Finding the share of W replaced by Mo that gives WTeSe (single layer) a desired maximum zone-centre vibration frequency

At which share of W replaced by Mo does the maximum zone-centre vibration frequency of WTeSe (single layer) come to 321.07 cm⁻¹, within 2.00 cm⁻¹? We settle this by calculations with PBEsol in the unnamed plane-wave code. Calculations are available only at the following settings: 0, 33.3, 66.7 and 100 %.

The search opens with a run at 0 %, which gives 283.00 cm⁻¹. The opening run was placed at the edge of the range of settings. Its result fell short of the target, which leaves only the settings on one side to explore. Moving to 66.7 % gives 320.29 cm⁻¹. With that, the target is met within the tolerance, and the search ends.